Selecting from crystals of space group I-42d by elastic constant C11

Calculations with PBEsol in VASP 6.6.1, done for one candidate at a time, are used to find which of 11 crystals of space group I-42d has an elastic constant C11 of 156.1 GPa, within 6.0 GPa. Listed below is the mean nearest-neighbour distance for each candidate, as found in earlier calculations.

```
candidate  mean nearest-neighbour distance (Å)
GaAgSe2                                  2.470
MgHfAs2                                  2.582
GaInN2                                   2.006
Si2SnC                                   2.104
AgPN2                                    1.822
InAgSe2                                  2.607
GeO2                                     1.754
CuBTe2                                   2.346
TlAgSe2                                  2.619
CuBSe2                                   2.151
AlAgSe2                                  2.455
```

Guiding the choice is a trend seen in earlier results for crystals of space group I-42d: a larger mean nearest-neighbour distance mostly goes with a lower elastic constant C11.

The first candidate is InAgSe2, with an elastic constant C11 of 65.6 GPa. Too low. Moving to a smaller mean nearest-neighbour distance, the next choice is CuBTe2 (2.346 Å), which yields 122.5 GPa. Next is CuBSe2, with a mean nearest-neighbour distance of 2.151 Å, closest among the remaining candidates to the estimate of 2.192 Å from a straight line through the last two results. It gives 152.1 GPa. This is the crystal that was looked for, and the search ends here.